# Finding a crystal with a set Young's modulus among crystals that contain molybdenum

The task was to find, among 9 crystals that contain molybdenum, one whose Young's modulus was 166 GPa within 6 GPa. Candidates were calculated one at a time with SevenNet-l3i5 in SevenNet 0.13.0. The mean nearest-neighbour distance of each candidate was known from earlier calculations:

<table>
<tr><th>candidate</th><th>mean nearest-neighbour distance (Å)</th></tr>
<tr><td>W2MoSi5Ge (Cm)</td><td>2.623</td></tr>
<tr><td>TaMoSiC (R3m)</td><td>2.287</td></tr>
<tr><td>TaNbW2Mo2 (Aem2)</td><td>2.729</td></tr>
<tr><td>Fe5Mo3 (Im-3m)</td><td>2.537</td></tr>
<tr><td>TaNbMo2P4 (P3m1)</td><td>2.495</td></tr>
<tr><td>CrMoN2 (Cc)</td><td>2.065</td></tr>
<tr><td>NbMoN2 (P3m1)</td><td>2.197</td></tr>
<tr><td>NbMo3 (Fm-3m)</td><td>2.779</td></tr>
<tr><td>Mo6C5 (C2/m)</td><td>2.111</td></tr>
</table>

For crystals that contain molybdenum, a larger mean nearest-neighbour distance had mostly come with a lower Young's modulus in earlier results, so the search followed that trend.

We started with TaNbMo2P4, which gave 256 GPa. The value exceeded the target, so we moved to a larger mean nearest-neighbour distance and took NbMo3 (2.779 Å), which gave 95 GPa. A straight line through the last two results put the target at a mean nearest-neighbour distance of about 2.654 Å. Of those left, W2MoSi5Ge came nearest, at 2.623 Å, and gave 246 GPa. From a straight line through the two latest results, the target lay near a mean nearest-neighbour distance of 2.706 Å. We took TaNbW2Mo2, at 2.729 Å, and obtained 158 GPa. The search ended without a match. Going by the results so far and the rule that guided the search, the wanted crystal should have had a mean nearest-neighbour distance between 2.623 Å and 2.729 Å, but none of the untried candidates fell in that range. The closest result was that of TaNbW2Mo2, at 158 GPa.